The question is which of 11 crystals of four elements has a minimum direct gap of 5.400 eV, within 0.200 eV. The minimum direct gap is calculated with r2SCAN in GPAW, one candidate at a time. All calculations start from geometries that had been relaxed with PBEsol.

The candidates are listed below together with their known mean atomic masses.

| candidate | structure | mean atomic mass (u) |
|---|---|---|
| Al2In2AsP3 | Amm2 | 56 |
| YGa2InO6 | R3 | 44 |
| AlGa4InN6 | P3m1 | 42 |
| Sr2ZrTiO6 | P4/mmm | 41 |
| Mg4HfSiO8 | F-43m | 31 |
| Rb2Li2AsBr | R3m | 57 |
| CsRbSnI6 | F-43m | 122 |
| In7SbAs2P4 | Cm | 86 |
| MgAlGaO4 | Imma | 26 |
| Mg3Zn2CdTe6 | P3m1 | 90 |
| Zn3BeSeS3 | P3m1 | 48 |

For crystals of four elements, earlier calculations indicate that the minimum direct gap is mostly smaller where the mean atomic mass is higher. The search made use of this.

A calculation for CsRbSnI6, the first candidate, yields 0.182 eV. As the value is below the target, Mg4HfSiO8 is chosen next for its lower mean atomic mass of 31 u, and it gives 5.289 eV. This crystal is therefore the one that was sought, and the search ended there.